We want the minimum direct gap of Zn3SeS2 (P6_3mc) to be 3.337 eV, within 0.020 eV, and vary the pressure to get there. The calculations use evGW0@r2SCAN in VASP. Structural relaxation was done first, with PBEsol, and the calculations here were run on the resulting structures. The calculations are limited to 0, 2, 4, 6 and 8 GPa, and no other settings are possible.

A first calculation at 0 GPa gives 3.227 eV. First run: extreme setting, value too low. Only the settings on one side remain, so 4 GPa comes next. Result: 3.430 eV. A linear estimate through the two latest runs points to about 2.2 GPa. Taking the nearest setting, 2 GPa, we obtain 3.333 eV. Since this lies within the tolerance, the setting is accepted and the search ends.